We want to know the pressure at which ZnPbSeS (P4/mmm) has a Fermi velocity of 7.07 ×10⁵ m/s, to within 0.05 ×10⁵ m/s. The runs below were done with PBE in FLEUR. The crystal structures were relaxed beforehand with a different method, r2SCAN. Keep in mind that runs exist for 0, 2, 4 and 6 GPa only.

The first run, at 0 GPa, gives 6.95 ×10⁵ m/s.

The first run was made at an extreme setting, and the result was below the target. Only one side of the range is left to try. With 4 GPa the value is 7.45 ×10⁵ m/s.

The target lies between the results at 0 GPa and 4 GPa, so the next run is at 2 GPa, between the two. It gives 7.22 ×10⁵ m/s.

Neither 0 GPa nor 2 GPa, which are adjacent settings, gives a result within the tolerance, although 7.07 ×10⁵ m/s falls between their results. Of the two, 0 GPa is closer, with 6.95 ×10⁵ m/s. A linear estimate places the crossing at about 0.9 GPa.